We seek the share of B replaced by Al at which BN (zinc blende) attains a maximum zone-centre vibration frequency of 758.29 cm⁻¹ to within 20.00 cm⁻¹, determining it through PBE calculations in Quantum ESPRESSO 7.5. Because runs can be performed only at 0, 25, 50, 75 and 100 %, the discussion that follows is confined to these settings.

Starting at 50 %, one obtains 926.76 cm⁻¹. This value is too high, and since a single run cannot show which direction to take, a second run is made at 100 %, giving 697.90 cm⁻¹. With the target enclosed by the values at 50 % and 100 %, a run at the intermediate setting 75 % follows, giving 754.56 cm⁻¹. Since this meets the target of 758.29 cm⁻¹ within the tolerance, the search ended here, having required three runs in all.